Finding the biaxial strain in the (001) plane that gives MgSn5O6 (P4mm) the wanted density

This memo describes a search for the biaxial strain in the (001) plane at which MgSn5O6 (P4mm) has a density of 5.62 g/cm³, within 0.01 g/cm³. Each run is a calculation with r2SCAN+D3(BJ) in VASP 6.6.1. Only the settings 0, +0.75, +1.5 and +2.25 % can be used for the calculations.

Starting at 0 %, the calculation gives 5.71 g/cm³. With the result too high, the choice of the next setting follows from the fact that stretching a crystal usually lowers its density. Running +1.5 % gives 5.62 g/cm³. That result is close enough to 5.62 g/cm³, and the search stops.